Searching among tin-doped crystals for a wanted substitution energy

Among 9 tin-doped crystals, one with a substitution energy of 2.91 eV is wanted. Results within 0.10 eV count as a match. The substitution energy comes from PBEsol calculations in VASP, done for one candidate after another.

We begin with known values. The following table gives the distance to the site's neighbours of each candidate from earlier calculations.

```
candidate,crystal structure,defect,mean distance to neighbours (Å)
Li3Al2,R-3m,"Sn-doped, +1% biaxial strain in the (0001) plane, cell of 35 atoms",2.990
Ga4AsN3,P-43m,"Sn-doped, cell of 32 atoms",2.218
Al2GaSb3,P3m1,"Sn-doped, cell of 24 atoms",2.636
In2Pt,antifluorite,"Sn-doped, cell of 24 atoms",2.729
Ti3Al5,Pmmm,"Sn-doped, cell of 32 atoms",2.874
Al3Pt2,P-3m1,"Sn-doped, −0.8% biaxial strain in the (0001) plane, cell of 45 atoms",2.868
NbMoN2,P-6m2,"Sn-doped, cell of 36 atoms",2.351
AlGaO3,–,"Sn-doped, sheet, cell of 35 atoms",2.042
Al3Pd4Ge,R3,"Sn-doped, cell of 32 atoms",2.687
```

The choice of candidate follows earlier results. For tin-doped crystals, the substitution energy mostly falls as the distance to the site's neighbours rises.

The search begins with Sn-doped Ti3Al5. Its substitution energy is 0.15 eV. This result is too low. So the next candidate should have a smaller distance to the site's neighbours. I chose Sn-doped Ga4AsN3, with a distance to the site's neighbours of 2.218 Å. It gives 0.81 eV. The value lies below the target. A crystal with a smaller distance to the site's neighbours is therefore next. This is Sn-doped AlGaO3, at 2.042 Å. The result is 2.94 eV. The result lies within the tolerance. This crystal is the answer, found after three runs.